The question is which of 10 crystals that contain phosphorus reaches a formation energy of -0.467 eV/atom, within 0.030 eV/atom. Candidates are calculated one after another using PBE in SIESTA 5.4.2. From earlier calculations, volume per atom for each candidate is as follows.

```
candidate    structure  volume per atom (Å³)
BiSb3PClO4          Cm                 18.63
Al2Ga2As3P         R3m                 23.38
Al5AsP4           Imm2                 21.59
Li3P          P6_3/mmc                 15.09
Al5In2P7           R3m                 22.66
Zn3Cd3P4         P-42m                 21.72
Al4SbP3            R3m                 23.19
Zn4AsPH2O10         P1                 11.42
Li3PSe2S2        P-42m                 21.85
In3As2P          I-4m2                 28.98
```

Earlier results for crystals that contain phosphorus show that those with a larger volume per atom mostly have a higher formation energy. This guides the choice.

First candidate: Al5AsP4, with a formation energy of -0.618 eV/atom. That is below the target, so the next candidate should have a larger volume per atom: Al4SbP3, whose volume per atom is 23.19 Å³. It gives -0.470 eV/atom. The search ends here, with this crystal as the answer.